The question addressed here is which of 13 crystals that contain nitrogen reaches a maximum zone-centre phonon frequency without LO shift of 383.54 cm⁻¹, with a tolerance of 20.00 cm⁻¹. It is answered by calculating the maximum zone-centre phonon frequency without LO shift with PBE in Quantum ESPRESSO, candidate by candidate.

The values of the mean atomic mass, known beforehand for all candidates, are given in the table below.

| candidate | mean atomic mass (u) |
|---|---|
| Sc4InN5 (I4/m) | 36 |
| Al2B3PN4 (Imm2) | 17 |
| GaAlN2 (R3m) | 31 |
| Li2ZrN2 (P-3m1) | 27 |
| Ca2ZnN2 (I4/mmm) | 35 |
| V2SiS2N2 (P-6m2) | 32 |
| In3BN4 (P3m1) | 51 |
| Al4N3F3 (C2) | 21 |
| ScAl3N4 (Pmm2) | 23 |
| LuSc3N (Pm-3m) | 65 |
| Sr2NCl (R-3m) | 56 |
| MgSiN2 (R-3m) | 20 |
| Sc2InN3 (Immm) | 41 |

Previous results for crystals that contain nitrogen suggest that the maximum zone-centre phonon frequency without LO shift is mostly lower when the mean atomic mass is higher, and the candidates are chosen accordingly.

Calculated first, Al4N3F3 gives a maximum zone-centre phonon frequency without LO shift of 811.30 cm⁻¹.

With the value too high, In3BN4 is chosen next for its higher mean atomic mass of 51 u. The calculation returns 1145.60 cm⁻¹.

For In3BN4 the value moved in the wrong direction. This indicates that the mean atomic mass does not fully determine the result, and the search goes on. With the value too high, LuSc3N is chosen next for its higher mean atomic mass of 65 u. The calculation returns 300.60 cm⁻¹.

This lies below the target. With its lower mean atomic mass of 56 u, Sr2NCl is calculated next and gives 375.70 cm⁻¹.

The search ends with Sr2NCl, which gives 375.70 cm⁻¹ and thus lies within the tolerance. In all, four runs were made.